**Locating a wanted maximum zone-centre phonon frequency without LO shift among crystals that contain indium**

This section searches 13 crystals that contain indium for one whose maximum zone-centre phonon frequency without LO shift is 661.06 cm⁻¹, within 20.00 cm⁻¹. Each candidate is calculated in turn with PBEsol in the unnamed code. For each candidate, the bulk modulus is already known from earlier calculations and is given below.

| candidate | structure | bulk modulus (GPa) |
|---|---|---|
| AlGa2InO6 | R3 | 205 |
| In2AuPd2 | P3m1 | 124 |
| YSc2InN4 | P2/m | 190 |
| MgTi4InC2 | P-6m2 | 118 |
| InAuPd2 | P-3m1 | 146 |
| In4NiPd | P4/mmm | 92 |
| Al2In3P5 | I-4m2 | 75 |
| AlGaIn4P6 | P3m1 | 72 |
| In2CuAu | P-3m1 | 88 |
| In8Ag3Au | Pm-3m | 59 |
| Sc4InN5 | Immm | 206 |
| Ga2In5Sb7 | R3m | 45 |
| AlGa2In3Sb6 | C222 | 46 |

Earlier results for crystals that contain indium show that those with a higher bulk modulus mostly have a higher maximum zone-centre phonon frequency without LO shift. This guides the choice of the next candidate. The search starts with YSc2InN4, which gives a maximum zone-centre phonon frequency without LO shift of 611.16 cm⁻¹. The result is too low. Turning to a higher bulk modulus, the next candidate is AlGa2InO6 (205 GPa), which gives 669.91 cm⁻¹. This is the crystal sought, since its result meets the target of 661.06 cm⁻¹.